**Screening of crystals that contain silicon for a target mean nearest-neighbour distance**

Among 15 crystals that contain silicon, a crystal with a mean nearest-neighbour distance of 1.69 Å (tolerance 0.03 Å) is sought. Candidates are calculated one after the other with PBEsol using VASP 6.6.1. Each candidate is listed with its mean atomic mass, which is known beforehand.

| candidate | structure | mean atomic mass (u) |
|---|---|---|
| CrSi2 | fluorite | 36.06 |
| Si3Ge4Sn8Pb | P3m1 | 95.73 |
| La2PtSiO6 | R-3 | 59.70 |
| MnNiSi | P6_3/mmc | 47.24 |
| TiSiO4 | P-3m1 | 23.32 |
| NbSi2 | Fddd | 49.69 |
| Si3Ge2SnPb2C4 | P1 | 67.56 |
| Si3Ge9Sn4 | P3m1 | 75.80 |
| Ba2VSiO6 | P4/mmm | 44.97 |
| Si10GeSn | Cm | 39.35 |
| Si3Sb4 | P6_3 | 81.61 |
| HgPtSi | half-Heusler | 141.25 |
| Ti2Si3Ge | P2/c | 42.10 |
| W3Mo2Si10 | Fmmm | 68.28 |
| WSiC2 | P6_3mc | 58.99 |

For crystals that contain silicon, a larger mean nearest-neighbour distance has mostly been found together with a higher mean atomic mass in earlier results, and candidates are chosen on this basis.

1. The first candidate is W3Mo2Si10, and its mean nearest-neighbour distance comes out as 2.59 Å.
2. The value exceeds the target. Next, CrSi2 is chosen for its lower mean atomic mass (36.06 u), and 2.42 Å is obtained.
3. Too high a value calls for a lower mean atomic mass, and TiSiO4, with 23.32 u, is calculated next, yielding 1.69 Å.

This is the crystal that was sought, and the search ends after three runs.